# Search among crystals that contain tungsten for a target mean nearest-neighbour distance

Question: which of 14 crystals that contain tungsten has a mean nearest-neighbour distance of 2.1786 Å, within 0.0300 Å? The mean nearest-neighbour distance is calculated with MACE-MPA-0 in MACE 0.3.16, one candidate at a time.

The table lists the mean atomic mass of all candidates, known beforehand.

```
candidate            mean atomic mass (u)
WMoSi3Ge (Amm2)                      72.8
WMoO6 (P4/nmm)                       47.0
ZrNbWN3 (I4mm)                       68.3
In2W2PC (Amm2)                      106.7
RuW3Mo2 (Amm2)                      140.7
IrW (CsCl type)                     188.0
Ta2NbCo12W (I4/mmm)                  84.1
W3Mo5N8 (P-6m2)                      71.5
TaCuWMo3 (R3m)                      119.4
WMo (P2_1/m)                        139.9
TaWSi4 (Cmmm)                        79.5
ZrWSi (P-62m)                       101.0
Ti3WO8 (C222)                        38.0
TiAlW2 (Heusler)                    110.6
```

Earlier results for crystals that contain tungsten show that a higher mean atomic mass mostly goes with a larger mean nearest-neighbour distance. This guides the choice. RuW3Mo2 is calculated first. It gives 2.6923 Å. Above the target. A lower mean atomic mass is needed, so WMoSi3Ge comes next, with 72.8 u. Its result is 2.6097 Å. Too high. Next is a crystal with a lower mean atomic mass, Ti3WO8 at 38.0 u. Result: 1.9669 Å. The last two results, joined by a straight line, point to a mean atomic mass of about 49.5 u. WMoO6, at 47.0 u, is the closest left. It gives 1.8503 Å. WMoO6 goes against the rule of thumb. Its result is further from the target. The mean atomic mass alone does not decide. The search continues. Being too low, the value called for a crystal with a higher mean atomic mass. W3Mo5N8, at 71.5 u, was chosen and gave 2.1593 Å. This is the one that was looked for, with the target of 2.1786 Å met.